Strain along a shortest lattice vector under uniaxial stress and the band gap of ZrHfTeO3 (single layer)

The task is to find the strain along a shortest lattice vector under uniaxial stress at which ZrHfTeO3 (single layer) has a band gap of 0.86 eV, within 0.01 eV. The runs use PBEsol in GPAW 26.7.0. Only the following settings are available: -1, 0, +1 and +2 %.

Start at 0 %. Result: 1.05 eV. The result exceeds the target. To find the direction, a second run is made at -1 %. Result: 1.12 eV. From the last two runs, a straight line puts the target at about +2.7 %. At +2 % the value is 0.86 eV. That meets the tolerance, and the search stops after three runs.

The following table gives each run in the order it was made.

```
strain (%)  band gap (eV)
0                    1.05
-1                   1.12
2                    0.86
```